The task is to find, among 12 crystals that contain arsenic, one with an elastic constant C33 of 202.5 GPa, to within 4.0 GPa. Each candidate needs its own MACE-MPA-0 calculation in MACE 0.3.16. Previous calculations supply the mean nearest-neighbour distance of all candidates, listed below.

```
candidate   structure  mean nearest-neighbour distance (Å)
AlGa4As4P       I-4m2                                2.455
La2Be3As4       P-6m2                                2.390
InBAsN           P3m1                                1.864
Al6As2C3         R-3m                                2.110
Al5As4P           I-4                                2.429
In4As3P           R3m                                2.642
BaMg2As2        P-3m1                                2.846
Al4GaBiAs4        R3m                                2.494
Al2Ga6As7P       P3m1                                2.465
Al2Ga3As4N        R3m                                2.330
Ga5InAs4P2         R3                                2.444
Al8Sb4AsP3        R3m                                2.464
```

Past results for crystals that contain arsenic guide the search. In these crystals a larger mean nearest-neighbour distance mostly means a lower elastic constant C33.

First you compute Ga5InAs4P2 and get 137.4 GPa. The result lies below the target. You move to a smaller mean nearest-neighbour distance and pick Al6As2C3 (2.110 Å), which yields 211.4 GPa. Too high, so you choose Al2Ga3As4N, whose mean nearest-neighbour distance is larger at 2.330 Å. The calculation gives 144.7 GPa. The search ends here without a match. The results so far and the rule that guides the search place the mean nearest-neighbour distance of the wanted crystal between 2.110 Å and 2.330 Å, but none of the untried candidates lies in that range. The closest result is that of Al6As2C3, at 211.4 GPa.